### Adjusting biaxial strain in the (001) plane to reach a target volume per atom in Ti2FeS4 (C2/m)

Target for this search: a volume per atom of 14.466 Å³ for Ti2FeS4 (C2/m), within 0.030 Å³, set by choosing the biaxial strain in the (001) plane. The runs are done with LDA in CP2K. We can run the calculations at 0, +1, +2 and +3 %, and at no other settings.

The search begins at 0 %, which gives 14.272 Å³. At present the value is too low. Physics tells us that stretching a crystal usually gives it more volume, so +2 % comes next. Its result is 14.671 Å³. The linear estimate through the last two points is about +1.0 %. At +1 %, the nearest setting available, the result is 14.470 Å³. Here the result falls within the tolerance around the target 14.466 Å³, and the search ends.